Finding the share of Sn replaced by Zr at which SnO2 (rutile) has a given mean nearest-neighbour distance

Exercise: at which share of Sn replaced by Zr does the mean nearest-neighbour distance of SnO2 (rutile) reach 2.107 Å, within 0.002 Å? We answer this with calculations using r2SCAN in VASP. Calculations are available only at 0, 25, 50, 75 and 100 %.

The first run is at 25 %. It gives 2.069 Å.

This is too low. One run does not show which way to go. So a second run is made at 50 %. It gives 2.074 Å.

The last step went the right way, but not far enough. So the next run is at 100 %, further on. It gives 2.106 Å.

The result lies within the tolerance. We are done after three runs.